Target: a band gap of 2.26 eV, within 0.09 eV. Candidates: 8 crystals that contain titanium. Method: PW91 in FLEUR, one candidate per run. The geometries used here were relaxed with r2SCAN in an earlier step.

The candidates and their known mean atomic masses:

```
candidate           mean atomic mass (u)
Ti3NbN4 (P4/mmm)                   36.57
HfTi2CN2 (P3m1)                    52.37
NaLaTi2O6 (Fm-3m)                  35.36
TiO2 (Pbca)                        26.62
Hf3Ti5N8 (P2/m)                    55.43
ZrTiSn2O6 (Fm-3m)                  47.25
BaLaTiAlO6 (F-43m)                 44.71
TiMoN (I-4m2)                      52.61
```

In earlier results for crystals that contain titanium, those with a higher mean atomic mass mostly have a smaller band gap. The choice of candidate follows this trend.

The first run, on TiMoN, yields 0.00 eV. A lower mean atomic mass should raise the result, so NaLaTi2O6 (35.36 u) follows and gives 1.83 eV. Too low, so the search moves to a lower mean atomic mass and takes TiO2 (26.62 u), which yields 2.28 eV. This crystal is the one sought, and the search ends.